## Picking out one of the crystals of space group P-6 by its density

The question is which of 8 crystals of space group P-6 reaches a density of 14.62 g/cm³, give or take 0.40 g/cm³. Each candidate gets its own rev-vdW-DF2 calculation in CP2K.

What we do know up front is the mean atomic mass of every candidate:

| candidate | mean atomic mass (u) |
|---|---|
| TaNbN2 | 75.5 |
| TaWN2 | 98.2 |
| Pt6Si2Ge | 144.4 |
| TiTaN2 | 64.2 |
| TaVN2 | 65.0 |
| Si3Ge3N8 | 29.6 |
| Ge3Sn3N8 | 49.0 |
| TaRuN2 | 77.5 |

Looking at earlier results for crystals of space group P-6, we see that a higher mean atomic mass usually comes with a higher density. That tells us where to look.

We start with TaVN2, and its density comes out at 10.43 g/cm³. Since the result is below the target, we pick TaWN2 with its higher mean atomic mass of 98.2 u. That gives 14.72 g/cm³. This crystal fits, and the search ends after two runs.